This workflow looks for the thickness of a film with (11-20) faces that brings the mean nearest-neighbour distance of CoCu (WC type) to 2.3520 Å, with a tolerance of 0.0008 Å. The calculations use PBEsol in VASP. Runs are available only at the following settings: 4.9, 7.4, 9.9 and 12.3 Å.

The starting point is 4.9 Å, and the result there is 2.3505 Å.

With the first run at the edge of the available settings already too low, the search can only continue in one direction. It proceeds to 7.4 Å, where the result is 2.3525 Å. This value matches 2.3520 Å within the tolerance, which ends the search.